The aim is to find the biaxial strain in the (0001) plane at which the volume per atom of MgI2 (CdI2 type) reaches 33.5 Å³, within 0.1 Å³. This is determined with CHGNet 0.3.0+D3(BJ) calculations in the chgnet package. Runs are available at -1.2, 0, +1.2 and +2.4 % and at no intermediate or further settings.

The run at 0 % is the first and gives 33.2 Å³.

It is known that stretching a crystal usually gives it more volume. With the current value too low, this points to +2.4 % as the next setting. The run gave 34.0 Å³.

A linear estimate from the last two results gives about +0.9 %. The closest setting that can be used is +1.2 %, and it gives 33.5 Å³.

This is sufficiently close to the target of 33.5 Å³, so the search ends after three runs.